Data on ScInN2 (C2/m): mean nearest-neighbour distance versus share of In replaced by Al

The aim here is to find the share of In replaced by Al at which the mean nearest-neighbour distance of ScInN2 (C2/m) reaches 2.2705 Å within 0.0090 Å, using MACE-MPA-0 calculations in MACE 0.3.16. Runs are available at 0, 33.3, 66.7 and 100 % and at no other settings, which means the setting in question can only be one of these.

The search begins at 33.3 %, where the result is 2.1885 Å.

This is too low, and since one run alone does not show which way to go, a second run is made at 100 %, giving 2.0997 Å.

Since the result moved away from the target, the search turns to the other side, at 0 %, where the value is 2.2715 Å.

The result is within the tolerance of the target, which concludes the search.